A search of crystals of space group P3m1 that contain sulfur for a given density

Which of 10 crystals of space group P3m1 that contain sulfur reaches a density of 6.151 g/cm³, within 0.100 g/cm³? Candidates are calculated one after another with rev-vdW-DF2 in VASP.

Each candidate's mean atomic mass is known in advance:

```
candidate	mean atomic mass (u)
Ta2W2Se7S	109.5
Nb3MoSe6S2	76.1
ReSn2Se3S3	84.1
Ti2PtSe4S2	74.5
Ge3Se5S	71.6
WGeSeS3	71.9
ZrSn3Se4S4	74.3
ScGe2BiS5	62.2
W4Se5S3	102.2
HfTiSe2S2	74.7
```

The choice is guided by earlier results for crystals of space group P3m1 that contain sulfur: where the mean atomic mass is higher, the density is mostly higher as well. The search starts with Ge3Se5S: density is 5.307 g/cm³. ReSn2Se3S3 follows, chosen for its higher mean atomic mass of 84.1 u. Result: 6.119 g/cm³. The result lies within the tolerance, so the search stops at this crystal.